Calculations with SevenNet-0 in SevenNet locate the shear strain between [001] and [100] that brings the mean nearest-neighbour distance of NiPtW (Imm2) to 2.623 Å, within 0.001 Å. Results are available solely for 0, +1.2, +2.4 and +3.6 %.

A first calculation at 0 % yields 2.645 Å. With the first run at the end of the range already too high, the remaining candidates lie on one side. Of these, +1.2 % comes next and gives 2.639 Å. A linear estimate places the target at about +4.4 %. The run at the nearest setting, +3.6 %, yields 2.623 Å. This is within the tolerance of the target, and the search ends.